# GaBN2 (P3m1): matching a target minimum direct gap by varying the biaxial strain in the (0001) plane

The question was at which biaxial strain in the (0001) plane the minimum direct gap of GaBN2 (P3m1) reached 3.20 eV, within 0.01 eV. We answered it with PBEsol calculations in Quantum ESPRESSO 7.5. We could run the calculations at -2, -1, 0, +1 and +2 % and at no other settings.

At -2 %, the first run gave 3.07 eV. The first run had used the setting at one end of the range. Its result was too low. Only settings on one side were left. The next was -1 %. It gave 3.20 eV. The target was 3.20 eV, and this result fell within the tolerance. The search ended.